This entry records a search over biaxial strain in its plane for WSeS (single layer). The target is a minimum direct gap of 1.978 eV, within 0.020 eV, and each run is an HSE06@PBE calculation in GPAW. I used structures relaxed with PBE as input for these calculations. The available runs cover 0, +0.8, +1.6 and +3.2 % and nothing in between.

Starting at +0.8 %, I obtain 2.098 eV.

That is too high, and one run does not tell me which way to go, so I try +1.6 % next. It gives 1.987 eV. That is within the tolerance, so I ended the search here after two runs.